Which of 10 silicon-doped crystals has a maximum gap near the Fermi level of 0.6 eV, within 0.1 eV? We compute the maximum gap near the Fermi level one candidate at a time with PBE in the unnamed plane-wave code. From earlier calculations, the candidates have the following distances to the site's neighbours:

```
candidate   crystal structure                      defect  mean distance to neighbours (Å)
Al2Ga2AsP3                 Cm  Si-doped, cell of 32 atoms                             2.41
AlGa3O6                    Cm  Si-doped, cell of 30 atoms                             1.67
K2Al2Sb2O7              P-3m1  Si-doped, cell of 26 atoms                             1.67
GaB5As6                    Cm  Si-doped, cell of 36 atoms                             2.05
Al3BN4                 Cmc2_1  Si-doped, cell of 64 atoms                             1.78
Be2Al3GaO8                 Pm  Si-doped, cell of 42 atoms                             1.65
GaN               zinc blende  Si-doped, cell of 54 atoms                             1.80
ScGaIn2O6                  R3  Si-doped, cell of 40 atoms                             1.86
Al4SbAs2P               P-42m  Si-doped, cell of 64 atoms                             2.46
Ca2Be4As3P                 Cm  Si-doped, cell of 50 atoms                             2.28
```

Earlier results for silicon-doped crystals show that those with a larger distance to the site's neighbours mostly have a smaller maximum gap near the Fermi level, which guides the choice. The search begins with Si-doped Al2Ga2AsP3, at 1.1 eV. Since the value is too high, we pick Si-doped Al4SbAs2P with its larger distance to the site's neighbours (2.46 Å) and obtain 0.6 eV. The result is within tolerance, so this is the crystal sought, and the search ends after two runs.